At which pressure does the melting point of AlRh (CsCl type) reach 2942.2 K, within 40.0 K? This section answers the question with r2SCAN calculations in VASP. Melting was simulated with a machine-learned potential, and the result corrected to r2SCAN. Calculations are available only at 0, 5, 10 and 15 GPa.

The first run, at 0 GPa, gives 2687.6 K.

A value that is too low at the extreme setting of the range leaves only one direction open. The search continued with 10 GPa and obtained 3183.7 K.

A linear estimate from the last two runs places the target near 5.1 GPa. The closest setting that can be used is 5 GPa, and it yields 2933.8 K.

This satisfies the tolerance around the target 2942.2 K, and the search concludes after three runs.